The aim was to find the biaxial strain in the (001) plane at which the density of Si4GeSnN8 (Pm) came to 4.19 g/cm³, within 0.01 g/cm³. The runs used PET-OMAD-S in UPET 0.3.1. Only a fixed set of settings was available for the simulations: 0, +0.8, +1.6 and +2.4 %.

Starting at 0 %, the calculation returned 4.23 g/cm³. The value so far was too high. Since stretching a crystal usually lowers its density, the next run used +1.6 %, which gave 4.15 g/cm³.

The last two runs, joined by a straight line, pointed to roughly +0.80 %. At +0.8 %, the closest setting on offer, the result was 4.19 g/cm³. That was close enough to 4.19 g/cm³, and the search ended after three runs.